**A search for a set effective hole mass across crystals that contain arsenic**

Goal: pick, from 14 crystals that contain arsenic, a crystal with an effective hole mass of 0.25 mₑ within 0.01 mₑ. The effective hole mass comes from LAK runs in VASP 6.6.1, one candidate at a time. These calculations use structures previously relaxed with PBEsol. We already know the minimum direct gap of each candidate from earlier calculations, listed here.

```
candidate          minimum direct gap (eV)
Al3In2SbAs4 (R3m)                      1.2
Al2In5As6P (Imm2)                      1.2
In4As3P (R3m)                          0.8
AlGaSbAs (Pm)                          0.4
In3AsP2 (Cm)                           1.2
Al3As2P (Imm2)                         2.3
Al4SbAs2P (Pm)                         1.4
Al2AsP (F-43m)                         2.1
RbYMg4As4 (P2/m)                       1.4
Al5SbAs2P2 (R3m)                       1.3
Al6SbAsP4 (Pm)                         1.2
RbLaMg4As4 (P2/m)                      1.5
AlGaInAs3 (P3m1)                       1.0
AlGa2AsP2 (P3m1)                       2.2
```

The choice draws on earlier results for crystals that contain arsenic: where the minimum direct gap is larger, the effective hole mass is mostly larger as well. The first candidate is Al3As2P, with an effective hole mass of 0.32 mₑ. Too high. The next choice is RbLaMg4As4, with a smaller minimum direct gap of 1.5 eV, and it returns 0.35 mₑ. Contrary to the guiding rule, RbLaMg4As4 lands further from the target. The minimum direct gap does not decide the outcome alone, and we go on. To bring the value down, we pick a crystal with a smaller minimum direct gap, In4As3P at 0.8 eV. It gives 0.13 mₑ. That is too low, so the next candidate has a larger minimum direct gap: Al4SbAs2P, at 1.4 eV. It gives 0.37 mₑ. To bring the value down, we pick a crystal with a smaller minimum direct gap, Al3In2SbAs4 at 1.2 eV. It gives 0.24 mₑ. This crystal satisfies the target of 0.25 mₑ within the tolerance, and the search closes after five runs.